Search over 12 crystals of two elements for a Debye temperature of 529.39 K, within 10.00 K. Method: PBE. Program: VASP. One candidate per run. Earlier calculations give the volume per atom of each candidate:

| candidate | structure | volume per atom (Å³) |
|---|---|---|
| Cr3Mo | Fm-3m | 12.7 |
| LiPt2 | cubic Laves | 17.1 |
| CaLi | CsCl type | 31.3 |
| InTe | Pnnm | 33.6 |
| WN | NiAs type | 10.2 |
| CoCu3 | Cu3Au type | 11.8 |
| GeSn | wurtzite | 29.9 |
| NiPd | Pmmn | 13.3 |
| VZn3 | Cu3Au type | 14.0 |
| EuS | rock salt | 24.9 |
| Fe2Ni | I4/mmm | 11.4 |
| NiPd | P-3m1 | 13.4 |

For crystals of two elements, earlier results indicate that the Debye temperature is mostly lower where the volume per atom is larger. The search uses this to decide which candidate to try.

Starting with CaLi gives a Debye temperature of 279.02 K. This is too low. The next candidate is Cr3Mo, whose volume per atom is smaller, at 12.7 Å³. It gives 533.43 K. This is the one that was looked for, with the target of 529.39 K met.